The question is which of 10 crystals that contain tin has a band gap of 0.32 eV, within 0.01 eV. The band gap is calculated for one candidate at a time, with rev-vdW-DF2 in VASP. The table below gives the formation energy for each candidate. These values come from earlier calculations.

```
candidate          formation energy (eV/atom)
W2SnSe2S4 (Cm)                          −0.50
ZrSn2Se6 (C2/m)                         −0.64
Sc6Sn3Te11Se (Cm)                       −0.95
MgZnSnO3 (P4mm)                         −1.67
SrSnCO (P3m1)                           −0.84
ZrMo2SnS8 (P2)                          −0.84
ZrSnS4 (P3m1)                           −1.11
ZrWSn2S4 (P-6m2)                        −0.90
VSn2S6 (P-3m1)                          −0.61
WSnTe4 (Pmn2_1)                          0.01
```

Among crystals that contain tin, a higher formation energy mostly goes with a smaller band gap. Earlier results show this. We use it to choose the next candidate.

ZrMo2SnS8 is the first candidate. It gives a band gap of 0.00 eV. The value lies below the target. So the next candidate should have a lower formation energy. We take ZrSnS4, whose formation energy is −1.11 eV/atom. The result is 0.90 eV. A straight line through the last two results puts the target at a formation energy of about −0.94 eV/atom. Among the remaining candidates, Sc6Sn3Te11Se comes nearest, at −0.95 eV/atom. It gives 0.32 eV. The value meets the target of 0.32 eV. The search ends with this crystal.